Using PET-OMAD-S in UPET, we calculated the transverse speed of sound for one candidate at a time in order to find which of 10 crystals of space group P-3m1 reaches 4.4 km/s within 0.1 km/s. Values of mean nearest-neighbour distance for each candidate, taken from earlier calculations, are listed below.

```
candidate	mean nearest-neighbour distance (Å)
Ca3Bi2	3.196
ZnPb2Te3	3.036
BeAl2Rh3	2.492
Y2O3	2.257
W2TeO9	1.899
CrW2O9	1.843
InAuPd2	2.739
Al2Ru3Si	2.530
CdPb2S3	2.833
WMoN2	2.166
```

Among crystals of space group P-3m1, earlier results show that a larger mean nearest-neighbour distance generally goes with a lower transverse speed of sound. This trend guided the choice of candidates.

1. We began with ZnPb2Te3, for which the transverse speed of sound was calculated to be 1.2 km/s.
2. To raise the value, a candidate with a smaller mean nearest-neighbour distance was selected. W2TeO9, with 1.899 Å, gave 4.4 km/s.

As the value lies within the tolerance, this is the crystal sought, found after two runs.